Our goal was a volume per atom of 14.960 Å³, within 0.030 Å³, for TiSi (Pnma). The question was which biaxial strain in the (001) plane gave this, and we found out by calculation with PBE in GPAW 26.7.0. We restricted ourselves to 0, +0.75, +1.5 and +2.25 %, because no calculations could be carried out at any other setting.

As a starting point we chose +2.25 %. The result was 15.453 Å³. At this point the value was too high. We knew that stretching a crystal usually gives it more volume, so we chose +1.5 % as the next setting, on the side that this pointed to. It gave 15.284 Å³. The last two runs defined a straight line, which met the target at about +0.06 %. We chose 0 % as the nearest setting, and it gave 14.947 Å³. This met the target of 14.960 Å³ within the tolerance, so we stopped.